At which pressure does the density of states near the Fermi level of La (bcc) reach 2.843 states/eV per atom? A deviation of 0.020 states/eV per atom is allowed. The runs use LDA in Elk. These calculations used fixed structures. They had been relaxed earlier with r2SCAN. The settings at which a calculation may be performed are restricted to 0, 1, 2 and 4 GPa.

Start at 2 GPa. The result is 2.909 states/eV per atom. Too high so far. One point cannot show the trend. The next run is at 4 GPa, and it gives 2.795 states/eV per atom. Result: no setting fits. The neighbours 2 GPa and 4 GPa straddle the target of 2.843 states/eV per atom. Both miss it by more than the tolerance. The closer value is 2.795 states/eV per atom, for 4 GPa. A straight line between the two results reaches the target at about 3.2 GPa.